**Finding the strain along [110] under uniaxial stress that gives SrWO4 (I4_1/a) a target uniaxial stress**

The question here is which strain along [110] under uniaxial stress brings the uniaxial stress of SrWO4 (I4_1/a) to 1.527 GPa within 0.300 GPa, and we address it with optB88-vdW in SIESTA. Because the runs could be performed only at -3, -1.5, +1.5 and +3 %, the search for the wanted value is restricted to these settings.

We begin at -1.5 %, which yields -1.680 GPa. The value so far was too low. Because more stretching needs more tensile stress, the next run used +3 %, which gave 2.753 GPa.

Following a linear estimate of about +1.8 % from the last two runs, we take the closest available setting, +1.5 %, which gives 1.481 GPa. That is close enough to the target of 1.527 GPa, and the search is complete after three runs.